Strain normal to the plane of Ti4HgPbC2 (P-6m2) as a function of biaxial strain in the (11-20) plane

We look for the biaxial strain in the (11-20) plane at which Ti4HgPbC2 (P-6m2) has a strain normal to the plane of 0.537 %, within 0.050 %. The runs use PBEsol in the unnamed plane-wave code. Runs can be carried out at -1, -0.5, +0.5 and +1 % and at no other setting.

The first run, at +0.5 %, gives -0.253 %. The value so far is too low. Since a crystal that is stretched in a plane usually gets thinner across it, the next run uses -0.5 %. It gives 0.266 %. The linear estimate from the last two runs is about -1.02 %. The next run is at the nearest setting, -1 %, and gives 0.551 %. The deviation from the target 0.537 % is within the tolerance. The search ends here.

All runs are summarised below, in the order of execution.

| strain (%) | normal strain (%) |
|---|---|
| 0.5 | -0.253 |
| -0.5 | 0.266 |
| -1 | 0.551 |